### In search of the right pressure: the mean nearest-neighbour distance of HfPbSO2 (P4/mmm)

At which pressure does the mean nearest-neighbour distance of HfPbSO2 (P4/mmm) come to 2.307 Å, within 0.003 Å? I tried to answer this with PBE calculations in Quantum ESPRESSO. Only the following settings could be computed: 0, 3, 6 and 12 GPa.

I began with 0 GPa, which gives 2.342 Å. So far the value was too high. It is well established that pressure usually brings the atoms closer together, so the next setting to try was 3 GPa, and it gave 2.324 Å.

A straight line through the last two runs reaches the target at about 5.8 GPa. The nearest setting available is 6 GPa, and it gives 2.308 Å. This is within the tolerance, so the search is over.